For Si5Ge7 (Cm), a lattice parameter b of 3.922 Å is wanted, with a tolerance of 0.002 Å. The pressure is changed from run to run, and the lattice parameter b is calculated each time with Tersoff in LAMMPS. It should be kept in mind that runs are possible at 0, 1, 2 and 3 GPa and at no other settings.

To begin with, a calculation is made at 2 GPa. It gives 3.908 Å. The result obtained so far is too low. This can be corrected by using the fact that pressure usually shortens the lattice parameters. On that basis 0 GPa is chosen, giving 3.937 Å. The next setting is found with a straight line through the last two runs, which meets the target at about 1.0 GPa. At 1 GPa, the nearest setting available, a value of 3.922 Å is obtained. The difference from the target, 3.922 Å, is now within the tolerance, so the search can be ended.